A target formation energy among crystals that contain aluminium

There are 11 crystals that contain aluminium to choose from. We want one whose formation energy is -0.5525 eV/atom, within 0.0500 eV/atom, and we calculate one candidate at a time with PBE+D3 in CP2K.

For every candidate, the mean nearest-neighbour distance is already known from earlier calculations. Here they are.

```
candidate,structure,mean nearest-neighbour distance (Å)
Al4BiAs3,P3m1,2.5085
Al2SbAs,P3m1,2.5348
AlN,zinc blende,1.8945
AlGa4InAs6,C222,2.4861
AlGaIn2As4,P-4m2,2.5326
AlInAsP,P3m1,2.4875
AlCd,R-3m,2.9660
Al4SbAs3,P-43m,2.5124
AlAuCl4,R-3m,2.5878
Al2O3,C2/m,1.7938
GaAlP2,R3m,2.3723
```

A trend from earlier results guides the choice. Among crystals that contain aluminium, those whose mean nearest-neighbour distance is larger mostly have a formation energy that is higher. The search opens with AlCd, whose formation energy turns out to be 0.1090 eV/atom. That is too high, so next we pick a crystal with a smaller mean nearest-neighbour distance: AlAuCl4, at 2.5878 Å. It gives -0.5572 eV/atom. We are now within the tolerance, so this is the crystal the search was meant to find.